Adjusting share of Se replaced by S to reach a set mean nearest-neighbour distance for NbSe2 (R3m)

The share of Se replaced by S is sought at which NbSe2 (R3m) has a mean nearest-neighbour distance of 2.5338 Å (tolerance 0.0060 Å). Runs are done with PBE+D3(BJ) in VASP. Runs can only be made at the following settings: 0, 16.7, 66.7, 83.3 and 100 %.

Starting at 0 %, the result is 2.5931 Å. With 16.7 %, the next run gives 2.5334 Å. This follows from the first run, which used the outermost setting and returned a value that was too high, so only one side of the range was left to search.

This is within tolerance of the target, and the search ends. An interpolation between the runs places exactly 2.5338 Å at about 16.6 %.